**Selection from crystals of space group Cmc2_1 on the basis of minimum direct gap**

The task is to find which of 10 crystals of space group Cmc2_1 has a minimum direct gap of 1.7 eV, to within 0.1 eV. The minimum direct gap is calculated for one candidate at a time with PBE in ABINIT.

Previous calculations provide the formation energy for each candidate, as follows.

```
candidate	formation energy (eV/atom)
Si2P2O	-0.78
Ti2N2O	-1.85
Li4ZrS3O	-1.62
Na2NiO2	-1.15
Li4GeS3O	-1.23
Li2SiO3	-2.52
Si2N2O	-1.63
Li4TiS3O	-1.56
Li4SnS3O	-1.21
Si2As2O	-0.67
```

The selection draws on earlier results for crystals of space group Cmc2_1, in which a higher formation energy has mostly been accompanied by a smaller minimum direct gap. First candidate: Si2N2O, giving a minimum direct gap of 4.9 eV. The value exceeds the target. We therefore moved to Si2As2O, whose formation energy is higher at -0.67 eV/atom, and obtained 1.4 eV. From the last two results, a linear estimate puts the target at a formation energy of roughly -0.75 eV/atom. Among those left, Si2P2O is nearest with -0.78 eV/atom. It yielded 1.7 eV. This is the crystal sought, and the search ends after three runs.